We wish to determine the biaxial strain in the (11-20) plane that brings the density of Co3Sn2S2 (R-3m) to 7.654 g/cm³, to within 0.010 g/cm³. The calculations are made in GPAW 26.7.0 with PBEsol. The available settings are limited to -3, -2, -1 and 0 %, and the answer must be sought among these.

Our starting point is 0 %, which gives 7.564 g/cm³. The current value is too low. From physics we expect the following: stretching a crystal usually lowers its density. Following this, we continue with -2 % and obtain 7.739 g/cm³. The last two runs define a straight line, which crosses the target at approximately -1.0 %. At the nearest available setting, -1 %, we obtain 7.654 g/cm³. This is within the tolerance of the target, so the search ends here after three runs.

The following table summarizes the runs discussed so far, arranged in the sequence in which they were performed.

```
strain (%)	density (g/cm³)
0	7.564
-2	7.739
-1	7.654
```